The question addressed was at which biaxial strain in the (001) plane the mean nearest-neighbour distance of ZnTe (zinc blende) attains 2.652 Å, within 0.001 Å. It was answered by PBE+D3 calculations performed with CP2K. Calculations can be performed only at the following settings: -1.5, -1, -0.5 and 0 %.

The starting point was 0 %, for which 2.657 Å was found. So far the result is too high. It is known that stretching a crystal usually moves its atoms apart. Accordingly, -1 % is chosen as the next setting, and 2.648 Å is obtained. Drawing a straight line through the last two points yields about -0.56 % for the target. The next run was therefore performed at -0.5 %, giving 2.652 Å. The tolerance is met, and the search is concluded with three runs in total.